Search among films that contain tin for a crystal with a set ionisation energy

The question addressed is which of 14 films that contain tin has an ionisation energy of 4.468 eV, within 0.090 eV. The ionisation energy is calculated one candidate at a time with PBEsol in the unnamed plane-wave code.

Earlier calculations provide the mean nearest-neighbour distance of every candidate, as shown below.

| candidate | crystal structure | film | mean nearest-neighbour distance (Å) |
|---|---|---|---|
| GeSn3C2(11-20) | P3m1 | 3.7 Å | 2.168 |
| Zr2AuIrSn2(11-20) | R3m | 4.5 Å | 2.624 |
| SiGeSnN4(100) | P2_1/m | 14.2 Å | 1.802 |
| MgSn2Pb2Se5(100) | Imm2 | 8.3 Å | 2.721 |
| Sn2PbSe3(001) | – | 9 Å, Sn at the surface | 2.911 |
| Ba6Sn3Pb3S4O14(100) | – | 9 Å, S at the surface | 2.235 |
| Ge3SnTe2Se2(010) | Cm | 10.3 Å | 2.634 |
| GeSnPb3C3(11-20) | P3m1 | 3.9 Å | 2.200 |
| HfPtSn2Te8(110) | – | 11 Å, Hf at the surface | 2.746 |
| MgSnAs2(11-20) | R3m | 4.3 Å | 2.530 |
| SnO2(110) | Pbcn | 7.3 Å | 2.005 |
| GeSnSb2Te5(010) | Cm | 12.2 Å | 2.840 |
| Sn3Te2Se(10-10) | P-3m1 | 7.6 Å | 2.875 |
| ZnSnSbAs(11-20) | R3m | 4.3 Å | 2.517 |

Earlier results for films that contain tin show that those with a larger mean nearest-neighbour distance mostly have a lower ionisation energy. This trend is used to guide the choice of candidates.

A first calculation was made for Ge3SnTe2Se2(010), giving 4.646 eV. That is too high, so the next candidate should have a larger mean nearest-neighbour distance: MgSn2Pb2Se5(100), with a mean nearest-neighbour distance of 2.721 Å. It gives 4.452 eV. This crystal is therefore taken to be the one sought, and the search is concluded after two runs.